**Candidates for a target formation energy among crystals of space group Pmm2**

This section searches 10 crystals of space group Pmm2 for one with a formation energy of -0.520 eV/atom to within 0.050 eV/atom, calculating the formation energy of each candidate in turn with PBE in CP2K 2026.2.

The following table gives the mean atomic mass, known beforehand, for every candidate.

| candidate | mean atomic mass (u) |
|---|---|
| AlSb3As4 | 86.5 |
| ZrNbPb2O6 | 69.5 |
| ZrMoSnC | 79.5 |
| Nb4CN3 | 53.2 |
| Cd3HgSe2S2 | 95.0 |
| GeSn2Pb | 129.3 |
| Ti2TaNbSi8 | 49.5 |
| Ga2Tl2SbAsP2 | 100.9 |
| GaInSbN | 80.1 |
| Ti2Ta2Si3Ge | 76.8 |

The selection uses a trend seen in earlier results for crystals of space group Pmm2: a higher mean atomic mass mostly comes with a higher formation energy.

GeSn2Pb is taken first. Result: 0.121 eV/atom. Above target, so the next choice is Cd3HgSe2S2, with a lower mean atomic mass of 95.0 u. It yields -0.536 eV/atom. This is within the tolerance of the target, so this crystal is the one sought.